### Which of the films with (010) faces that contain phosphorus comes closest to the target surface energy

We have been working through 16 films with (010) faces that contain phosphorus to find one with a surface energy of 0.62 J/m², within 0.01 J/m², by calculating the surface energy of each candidate in turn with PBEsol in VASP. Previous calculations provide the mean nearest-neighbour distance for all candidates, which are summarised in the table that follows.

| candidate | crystal structure | film | mean nearest-neighbour distance (Å) |
|---|---|---|---|
| Ga3In2As3P2(010) | Imm2 | 8.1 Å | 2.44 |
| Ga4InP5(010) | Cm | 3.9 Å | 2.31 |
| AlIn2As2P(010) | Imm2 | 6.2 Å | 2.52 |
| Al2In3SbP4(010) | Cm | 6.2 Å | 2.45 |
| Ga5SbAs2P2(010) | Cm | 6.0 Å | 2.39 |
| Ga3InAs2P2(010) | Cm | 8.0 Å | 2.39 |
| Ga3AsPN(010) | Cm | 7.3 Å | 2.07 |
| Al2In2As3P(010) | Cm | 10.3 Å | 2.45 |
| Ga4Sb2AsP(010) | Cm | 6.2 Å | 2.45 |
| Ga2InSb2P(010) | Imm2 | 6.4 Å | 2.57 |
| Al6SbAsP4(010) | Cm | 11.9 Å | 2.38 |
| AlB3P2N2(010) | Cm | 7.6 Å | 1.67 |
| Al3AsP2(010) | Imm2 | 5.9 Å | 2.36 |
| AlGa2As2P(010) | Imm2 | 7.9 Å | 2.39 |
| Ga3AsP2(010) | Imm2 | 11.7 Å | 2.36 |
| Al2GaIn2P5(010) | Cm | 7.9 Å | 2.37 |

Within films with (010) faces that contain phosphorus, earlier results show the mean nearest-neighbour distance and the surface energy moving in opposite directions for the most part, with a larger mean nearest-neighbour distance mostly meaning a lower surface energy, and this informed the order of the search.

A first calculation, for Ga4Sb2AsP(010), yielded a surface energy of 0.64 J/m². This is too high, so we turned next to a crystal with a larger mean nearest-neighbour distance, namely AlIn2As2P(010), whose mean nearest-neighbour distance is 2.52 Å. It gave 0.65 J/m². The value for AlIn2As2P(010) went the wrong way, contrary to the rule we had assumed, so other influences besides the mean nearest-neighbour distance must play a part. We kept searching. Since the value lay above the target, the next candidate was Ga2InSb2P(010), which has a larger mean nearest-neighbour distance of 2.57 Å, and its calculation returned 0.62 J/m². This is the crystal that was sought, so the search ended here after three runs.